Searching crystals that contain tin for a target density

The question here is which of 11 crystals that contain tin has a density of 5.9 g/cm³, within 0.2 g/cm³. We calculate the density one candidate at a time, with MACE-MPA-0 in MACE.

The following table gives the mean atomic mass of each candidate, known before the search starts.

```
candidate     structure  mean atomic mass (u)
KScSn2O6           Pmm2                    42
Sn2Pb2TeSeS2       Pmm2                   115
Co4Ag5Sn3          P3m1                    94
Hf4AlNi4Sn         P4/m                   109
SiGe2SnO8          Cmmm                    35
AgPd2Sn            Pmm2                   110
Ge5Sn2Pb3            C2                   122
ZrHfSnPb3O9        P3m1                    77
NiCuPdSn         Pmn2_1                    87
MgSnO2            P-6m2                    44
ZrSi2SnO8          Pmmm                    33
```

In earlier results for crystals that contain tin, the density was mostly higher where the mean atomic mass was higher. We use that to pick the next candidate.

We start with Hf4AlNi4Sn, which gives 11.0 g/cm³. That is too high, so we move to a crystal with a lower mean atomic mass: SiGe2SnO8, at 35 u. It gives 5.8 g/cm³. This crystal meets the target within the tolerance. The search took two runs in total.